This search looks for the pressure that brings the volume per atom of Ge5Sn3 (Pm) to 27.665 Å³. A deviation of up to 0.050 Å³ is accepted. All runs use vdW-DF-cx in SIESTA. The set of possible settings was limited to 0, 0.5, 1 and 2 GPa.

At 0 GPa, the calculation yields 28.213 Å³. The value obtained so far is too high. Since pressure lowers the volume per atom, the search moves to 0.5 GPa. This run gives 27.933 Å³. The last two runs suggest, on a straight line, a setting of about 0.98 GPa. The closest available choice is 1 GPa, which gives 27.682 Å³. This is close enough to the target value of 27.665 Å³. The search therefore ends.